## Setting the density of VGa3 (Pm-3n) by varying the pressure

The aim here is to find the pressure at which the density of VGa3 (Pm-3n) comes to 7.6 g/cm³, within 0.1 g/cm³. Each step is a MACE-MPA-0 calculation run in MACE. Since calculations could be done at 0, 10, 15 and 20 GPa only, the question must be answered among these values.

At 0 GPa, the starting point, the result is 6.9 g/cm³.

Because pressure raises the density and the current value is too low, the search moves to 10 GPa. The result there is 7.6 g/cm³. This is within the tolerance, so the search ends here.